**Biaxial strain in the (0001) plane needed for a chosen density in WSe2 (P6_3/mmc)**

We look for the biaxial strain in the (0001) plane at which WSe2 (P6_3/mmc) has a density of 9.143 g/cm³. A deviation of up to 0.020 g/cm³ is accepted. Each run is a PET-OMat-S+D3(BJ) calculation with UPET. Only the settings 0, +0.75, +1.5 and +2.25 % are available for runs.

Starting point: 0 %. This gives 9.461 g/cm³. So far the result is too high. From physics, stretching a crystal usually lowers its density. The next setting is chosen on the side this points to. +0.75 % gives 9.361 g/cm³.

The last two runs suggest, by a straight line, a setting of about +2.39 %. The closest we can use is +2.25 %. It gives 9.152 g/cm³. The result falls within the tolerance. The search is done, with three runs in total.